### A target maximum zone-centre phonon frequency without LO shift among crystals of four elements

The task is to find, among 9 crystals of four elements, a crystal with a maximum zone-centre phonon frequency without LO shift of 844.1 cm⁻¹, to within 100.0 cm⁻¹. Each candidate is calculated separately with rVV10 in the unnamed plane-wave code.

We start from what is known. The following table lists the mean atomic mass of each candidate.

```
candidate   structure  mean atomic mass (u)
Pt3SnSe4S4       P2/m                    96
H7C14N2F          P-1                     9
PbH9C3I        P2_1/m                    27
TaPb2BiO6        Pmm2                    90
SnH9C3I        P2_1/m                    21
CrMo3Se4S4       P3m1                    65
TiSnPb2O6        P4mm                    68
PbH9C3Cl       P2_1/m                    21
InB3As2N2        Pmm2                    41
```

In earlier results for crystals of four elements, crystals with a higher mean atomic mass mostly show a lower maximum zone-centre phonon frequency without LO shift. The choice of candidate follows this trend.

Our first calculation is for SnH9C3I. The maximum zone-centre phonon frequency without LO shift is 3075.3 cm⁻¹.

That is too high, so next we pick a crystal with a higher mean atomic mass: TiSnPb2O6, at 68 u. It gives 787.1 cm⁻¹.

We are now within the tolerance, so this is the crystal the search was meant to find.